Biaxial strain in the (001) plane needed to reach a target density in Ta (bcc)

For Ta (bcc), the question is which biaxial strain in the (001) plane gives a density of 16.92 g/cm³, within 0.01 g/cm³. Calculations with PBEsol, run in VASP, are used to answer it. Keep in mind that runs exist only for 0, +0.5, +1 and +1.5 %, so the answer must be one of these settings.

At 0 %, the starting point, the result is 16.98 g/cm³.

Because stretching a crystal usually lowers its density, a result that is too high tells us which side to search on. The next run uses +0.5 % and gives 16.92 g/cm³.

That result is close enough to the target of 16.92 g/cm³, and no further runs are needed.